The question here is at which biaxial strain in the (0001) plane the density of BN (P6_3/mmc) reaches 2.335 g/cm³, within 0.005 g/cm³. We answer it with rev-vdW-DF2 calculations in VASP. The available settings are limited to -1, -0.5, 0, +0.5 and +1 %.

Our first try is at 0 %, which gives 2.307 g/cm³. Our current value is too low, and stretching a crystal usually lowers its density. The search therefore moves to -0.5 %, which gives 2.332 g/cm³. This lies within the tolerance around the target of 2.335 g/cm³, and the search stops after two runs.